Which of these 11 films with (010) faces reaches an ionisation energy of 4.8 eV, within 0.1 eV? We find out by running PBEsol in VASP on one candidate after another. We start from known values. Earlier calculations give the following band gaps:

| candidate | crystal structure | film | band gap (eV) |
|---|---|---|---|
| Pb2Bi2Te5(010) | Cm | 12.7 Å | 0.8 |
| ZrTiO4(010) | Pc | 9.9 Å | 3.6 |
| MgCd3Ge4N8(010) | – | 14 Å, Mg at the surface | 1.1 |
| Ga2InP3(010) | Imm2 | 11.8 Å | 0.8 |
| Sc2GaInN4(010) | P2_1/m | 6.3 Å | 0.8 |
| SiGe4Sn(010) | Imm2 | 4.1 Å, H-capped | 1.3 |
| Ga2SiGeO7(010) | Cm | 4.1 Å | 1.8 |
| NaMoO3F(010) | P2_1/m | 7.4 Å | 3.2 |
| MgCd3S4(010) | P2_1/m | 3.8 Å | 1.2 |
| InAlN2(010) | Cm | 6.6 Å | 1.2 |
| Al2InP3(010) | Imm2 | 11.9 Å | 1.0 |

Earlier results give a guide for films with (010) faces: when the band gap is larger, the ionisation energy is mostly higher as well.

Our first calculation, for Ga2SiGeO7(010), gives 6.4 eV.

That is too high, so next we take a crystal with a smaller band gap: Pb2Bi2Te5(010), whose band gap is 0.8 eV. It gives 4.8 eV.

That does it: Pb2Bi2Te5(010) gives 4.8 eV, within tolerance, after two runs.